**Searching over the pressure for a wanted lattice parameter c in Cd5SeS4 (R3m)**

The question is at what pressure the lattice parameter c of Cd5SeS4 (R3m) equals 50.29 Å, give or take 0.08 Å. Each run is a PBE calculation in Quantum ESPRESSO 7.5. Calculations can be done at 0, 2, 4 and 6 GPa and at no other setting.

The first run, at 0 GPa, gives 51.90 Å. The value so far is too high. Since pressure usually shortens the lattice parameters, the next setting to try is 4 GPa. It gives 50.77 Å. The last two runs, joined by a straight line, point to about 5.7 GPa. So the next run is at 6 GPa, the nearest setting available, and it gives 50.32 Å. That matches 50.29 Å within the tolerance, so no more runs are needed.

Below is a summary of the runs, in the sequence they were carried out.

```json
[
  {"pressure (GPa)": 0, "c (Å)": 51.90},
  {"pressure (GPa)": 4, "c (Å)": 50.77},
  {"pressure (GPa)": 6, "c (Å)": 50.32}
]
```